Target: a lattice parameter a of 7.2532 Å for Ga3AlAs4 (Pm), within 0.0200 Å. Setting varied: share of Ga replaced by In. Method: PBEsol in VASP. The data set covers 0, 16.7, 50, 83.3 and 100 % and no other settings.

The first run, at 16.7 %, gives 6.9761 Å. The result is below the target. A second run at 50 % shows the direction. It gives 7.1113 Å. A linear estimate from the last two runs gives about 85 %. We run at the nearest setting, 83.3 %, and get 7.2426 Å. This matches the target of 7.2532 Å within the tolerance. The search stops after three runs.